This study addressed the pressure required for a mean nearest-neighbour distance of 2.50 Å in NaS (P6_3/mmc), within 0.01 Å. The mean nearest-neighbour distance was calculated with PBE using VASP 6.6.1. Only the settings 0, 2, 4 and 6 GPa were available for the calculations.

We started at 0 GPa and obtained 2.54 Å. The result was too high, so the next setting was taken on the side indicated by the relation that pressure usually brings the atoms closer together. 4 GPa was then calculated, giving 2.48 Å. A linear estimate from the last two runs placed the target near 2.7 GPa. The run at 2 GPa, the closest available setting, yielded 2.50 Å. This met the target of 2.50 Å within the tolerance, completing the search after three runs.